This section searches for the biaxial strain in the (100) plane that gives Si7C (Amm2) a density of 2.36 g/cm³, with a tolerance of 0.01 g/cm³. All runs use MEAM, as implemented in LAMMPS. The available settings are limited to -1.2, 0, +1.2 and +2.4 %.

At 0 %, the first run yields 2.45 g/cm³. So far the value is too high. The next setting, +2.4 %, is chosen on the side indicated by the fact that stretching a crystal usually lowers its density, and it gives 2.37 g/cm³. This run is within the tolerance, and the search concludes after two runs.